The lattice parameter c of Y2PF3 (Cmmm) should reach 3.9375 Å, within 0.0100 Å. The pressure needed for this is found by PBEsol calculations in GPAW. Only the settings 0, 2, 4 and 6 GPa are accessible to the calculations.

We start at 2 GPa and obtain 4.0780 Å.

The result so far is too high. The search continues on the side indicated by the fact that pressure usually shortens the lattice parameters, with 6 GPa giving 3.9394 Å. With the target of 3.9375 Å met within tolerance, no further run is needed. The search took two runs.